Using GPAW 26.7.0 with r2SCAN, a series of runs is made to locate the biaxial strain in the (001) plane at which the mean nearest-neighbour distance of CdF2 (fluorite) matches 2.3561 Å to within 0.0010 Å. Only the settings 0, +0.8, +1.6 and +2.4 % are available for these runs.

A first calculation at 0 % returns 2.3318 Å.

The value so far is too low. Since stretching a crystal usually moves its atoms apart, the next setting lies on the side this indicates, and +0.8 % gives 2.3396 Å.

On a linear estimate from the two most recent runs, the target lies near +2.49 %. A run at +2.4 %, the nearest available setting, gives 2.3560 Å.

With this the target of 2.3561 Å is met to within tolerance, and no further runs are needed.